Biaxial strain in the (001) plane needed to reach a target band gap in HfGeO4 (Cmmm)

We look for the biaxial strain in the (001) plane at which the band gap of HfGeO4 (Cmmm) equals 1.58 eV, allowing a tolerance of 0.01 eV. The answer comes from calculations with WC in FLEUR. The crystal structures were relaxed beforehand with r2SCAN, a different method from the one used for the values here. Calculations are available only at the following settings: 0, +1, +2 and +3 %.

The search starts at 0 %, and the value there is 1.61 eV. The search began at one boundary of the settings, where the value proved too high. Moving to the only side left, it tries +2 % and finds 1.54 eV. A straight line through the last two runs reaches the target at about +0.9 %. The nearest available setting is +1 %, which gives 1.58 eV. This meets the target within the tolerance, and the search stops after three runs.